Among 10 crystals that contain fluorine, one with a minimum direct gap of 8.73 eV, to within 0.30 eV, is sought. Each candidate is calculated in turn with HSE03 in VASP 6.6.1. All calculations use crystal structures relaxed previously with LDA.

The table lists the known mean atomic mass of every candidate.

```json
[
  {"candidate": "LiBrF (I4/mmm)", "mean atomic mass (u)": 35.3},
  {"candidate": "BaAgTeF (P4/nmm)", "mean atomic mass (u)": 97.9},
  {"candidate": "NaBrF (I4/mmm)", "mean atomic mass (u)": 40.6},
  {"candidate": "LiF (rock salt)", "mean atomic mass (u)": 13.0},
  {"candidate": "KF (rock salt)", "mean atomic mass (u)": 29.0},
  {"candidate": "BaCuTeF (P4/nmm)", "mean atomic mass (u)": 86.9},
  {"candidate": "CsBrF (I4/mmm)", "mean atomic mass (u)": 77.3},
  {"candidate": "BaLiTeF (P4/nmm)", "mean atomic mass (u)": 72.7},
  {"candidate": "BaAuTeF (P4/nmm)", "mean atomic mass (u)": 120.2},
  {"candidate": "NaF (rock salt)", "mean atomic mass (u)": 21.0}
]
```

The choice among crystals that contain fluorine is guided by earlier results. Within crystals that contain fluorine, a higher mean atomic mass mostly comes with a smaller minimum direct gap. A first calculation for CsBrF yields 3.80 eV. With the value too low, the next candidate is KF, with a lower mean atomic mass (29.0 u). It yields 8.51 eV. The crystal matches the target of 8.73 eV. The search ends after two runs.